Finding the pressure that gives MgCo6Si3Ge3 (P-6m2) a target mean nearest-neighbour distance

I wanted to find the pressure at which the mean nearest-neighbour distance of MgCo6Si3Ge3 (P-6m2) reaches 2.3504 Å, within 0.0010 Å, using PET-OMAD-S calculations in UPET. Calculations can be carried out at 0, 1.5, 3 and 6 GPa and at no other setting.

The first run, at 1.5 GPa, gave 2.3532 Å. The last value was too high. Because pressure usually brings the atoms closer together, I chose 6 GPa for the next run, and it gave 2.3371 Å.

I chose 3 GPa, which lies between 1.5 GPa and 6 GPa, because the target falls between their results. It gave 2.3477 Å. I found no setting that gives 2.3504 Å within the tolerance. The settings 1.5 GPa and 3 GPa are adjacent, and their results lie on either side of the target without reaching it. Of the two, 3 GPa comes closest with 2.3477 Å. Interpolating linearly, the target would be reached at about 2.3 GPa.